**Screening of crystals of two elements by minimum optical phonon frequency**

A search was made among 13 crystals of two elements for a minimum optical phonon frequency of 123.5 cm⁻¹, within 7.0 cm⁻¹, with each candidate calculated in turn using LDA in CP2K. The following table gives the mean atomic mass of each candidate, which was known before the search began.

| candidate | structure | mean atomic mass (u) |
|---|---|---|
| CaB6 | Pm-3m | 15.0 |
| Si2Ge | C2/m | 42.9 |
| Si3C | R3m | 24.1 |
| GaS | P6_3/mmc | 50.9 |
| VAl3 | I4/mmm | 33.0 |
| Si3Sn | Fmm2 | 50.7 |
| BN | R3m | 12.4 |
| Al2Co | P-3m1 | 37.6 |
| In2Cu | I4/mcm | 97.7 |
| Si3Ge5 | P3m1 | 55.9 |
| ScAl3 | Cu3Au type | 31.5 |
| Si3Ge | P-4m2 | 39.2 |
| YAl3 | Cu3Au type | 42.5 |

Earlier results for crystals of two elements showed that those with a higher mean atomic mass mostly had a lower minimum optical phonon frequency, and this guided the choice of candidates.

For Si2Ge, the first candidate, the calculated minimum optical phonon frequency was 103.6 cm⁻¹. The value lay below the target, so the search moved to a lower mean atomic mass. For Si3Ge, with 39.2 u, the calculation gave 122.9 cm⁻¹. With this result the search was complete, as the crystal met the target.